Our aim was to find a candidate among 11 crystals that contain nickel with a mean nearest-neighbour distance within 0.02 Å of 2.56 Å. The calculations were done one crystal at a time in the unnamed code with HSE06. The table below lists the mean atomic mass of each candidate, which we already know.

| candidate | structure | mean atomic mass (u) |
|---|---|---|
| NiPd2Sn | P4/mmm | 97.56 |
| NiPtSiGe | Pmn2_1 | 88.62 |
| NiMo3 | Pm-3n | 86.64 |
| NiN | zinc blende | 36.35 |
| Fe2Ni4Pt3 | C2/m | 103.52 |
| Sr2NiCuSb2 | P-6m2 | 90.17 |
| Nb2CoNi2Si4 | P3m1 | 52.72 |
| Ni3Sb | P6_3/mmc | 74.46 |
| Zr3TiNi4Ge4 | P-43m | 70.57 |
| Ti2NiPtGe2 | P-4m2 | 82.46 |
| Fe7Ni2 | P-31m | 56.48 |

Among crystals that contain nickel, earlier results show that a larger mean nearest-neighbour distance is mostly found where the mean atomic mass is higher. This guided our choice.

For NiPtSiGe, our first candidate, we get a mean nearest-neighbour distance of 2.36 Å. The value is below the target, so we picked Fe2Ni4Pt3, which has a higher mean atomic mass (103.52 u). Its result is 2.56 Å. Since this is within the tolerance of the target, we can stop here.